## Adjusting the pressure to set the band gap of MgAlInO4 (R3m)

For MgAlInO4 (R3m), the question is which pressure brings the band gap to 3.48 eV, within 0.01 eV. Runs with r2SCAN in the unnamed code settle it. For this question the available settings are 0, 1.5, 3 and 4.5 GPa, and the answer must be drawn from among them.

At 1.5 GPa, the starting point, the result is 3.37 eV. The result falls short of the target. One run cannot show the direction, so we try 4.5 GPa as well and obtain 3.48 eV. The target of 3.48 eV is thus met within the tolerance, and the search ends.